The task was to find the biaxial strain in the (10-10) plane that brought the mean nearest-neighbour distance of MgCd2S3 (P6_3mc) to 2.522 Å, within 0.001 Å. Calculations were done with PBE in VASP. Runs were possible only at -1, 0, +1 and +2 %.

We started at 0 %, which gave 2.516 Å.

Because stretching a crystal usually moves its atoms apart, and the value so far was too low, we moved to +1 %. It gave 2.523 Å.

This met the target of 2.522 Å within the tolerance after two runs in total.

Between the runs, interpolation gave about +0.86 % for exactly 2.522 Å.